## The ionisation energy of HfS2 (CdI2 type) as a function of number of layers

The question is this. At which number of layers does the ionisation energy of HfS2 (CdI2 type) reach 6.58 eV, within 0.01 eV? We answer it with calculations using PBE in CP2K 2026.2. The crystal structures were relaxed beforehand with PBE+D3(BJ), a different method from the one used for these values. The choice is restricted. Runs are possible at 1, 2, 3 and 4 layers, and not at values in between.

We start at 4 layers. The result is 6.49 eV. The opening run, at one extreme of the settings, fell short of the target. Because of this, only settings on one side are left. We try 2 layers next and obtain 6.55 eV. Still short of the target, we push on in the same direction. At 1 layer the value is 6.58 eV. That is close enough to 6.58 eV, and we can stop here.